The question is at which pressure the density of Cu2AsCl (P-6m2) reaches 5.297 g/cm³, within 0.040 g/cm³. We answer it with PBE+D3(BJ) calculations in VASP. The settings we can actually compute are 0, 2, 4, 6 and 8 GPa, and no others.

Starting from 0 GPa, we obtain 5.031 g/cm³. The value so far is too low. Since pressure raises the density, the next setting to try is 4 GPa, and it gives 5.460 g/cm³.

A straight line through the last two runs reaches the target at about 2.5 GPa. The nearest available setting is 2 GPa, and it gives 5.278 g/cm³. That is within the tolerance, so the search stops here.